The density of WMoS4 (P-6m2) should come to 6.352 g/cm³, give or take 0.010 g/cm³. We vary the biaxial strain in the (0001) plane and compute the density with PET-OMat-S+D3(BJ) in UPET. Calculations exist for 0, +0.75, +1.5 and +2.25 % and for no other settings.

Starting at 0 % yields 6.431 g/cm³.

The value so far is too high. Since stretching a crystal usually lowers its density, the next setting is +0.75 %. It gives 6.355 g/cm³.

That matches 6.352 g/cm³ within the tolerance, and the search is done.